**Search among crystals that contain zinc for a target band gap**

This section searches 12 crystals that contain zinc for a band gap of 2.04 eV, within 0.09 eV. Calculations are done individually with GPAW, using WC. The input structures were relaxed with PBEsol prior to this work.

The table below gives the mean atomic mass for each candidate.

\begin{tabular}{lrr}
\hline
candidate & structure & mean atomic mass (u) \\
\hline
MgZn2S3 & P3m1 & 41.87 \\
ZnGeN2 & P3m1 & 41.51 \\
Zn2PI & P3m1 & 72.16 \\
MnZn2Ge2 & Imm2 & 66.19 \\
V2ZnCdO7 & C2 & 35.61 \\
Zn4SeS3 & P3m1 & 54.58 \\
ZnCdO2 & P4/nmm & 52.45 \\
Mg3ZnO4 & Pmmm & 25.29 \\
Zn3Hg2Te3S2 & Cm & 104.42 \\
ZnHgSeS & R3m & 94.25 \\
ZnS & P6\_3mc & 48.72 \\
Zn2HgSe2S & I-4m2 & 86.89 \\
\hline
\end{tabular}

In earlier results for crystals that contain zinc, mean atomic mass and band gap mostly change in opposite directions. Candidates are chosen accordingly.

The search starts with Mg3ZnO4, which gives 2.95 eV.

The result exceeds the target. The next candidate has a higher mean atomic mass: ZnS (48.72 u), which gives 2.08 eV.

This is the required crystal. The search is complete after two runs.